Among 9 crystals of space group Amm2 that contain carbon, we look for a formation energy of 0.425 eV/atom, within 0.070 eV/atom. Calculations with r2SCAN in GPAW test the candidates one after another. From earlier calculations, we already have the volume per atom for each candidate:

\begin{tabular}{lr}
\hline
candidate & volume per atom (Å³) \\
\hline
Si3Ge2PbC2 & 17.2 \\
Pb7C & 32.8 \\
Hf3Nb5C2N6 & 11.3 \\
Si7C & 17.5 \\
Ta3B2C & 12.0 \\
Si3Ge2SnC2 & 16.4 \\
YNiC2 & 12.1 \\
Ti2NbCN2 & 10.1 \\
Si4GeC3 & 12.7 \\
\hline
\end{tabular}

Among crystals of space group Amm2 that contain carbon, a larger volume per atom mostly goes with a higher formation energy. Earlier results show this. We use it to pick the next candidate.

We start with YNiC2. The result is -0.499 eV/atom.

The value is below the target. Next is Si7C, with a larger volume per atom of 17.5 Å³. It gives 0.213 eV/atom.

Too low. We move to a larger volume per atom and pick Pb7C (32.8 Å³). The result is 0.467 eV/atom.

That is close enough to 0.425 eV/atom. The search ends after three runs.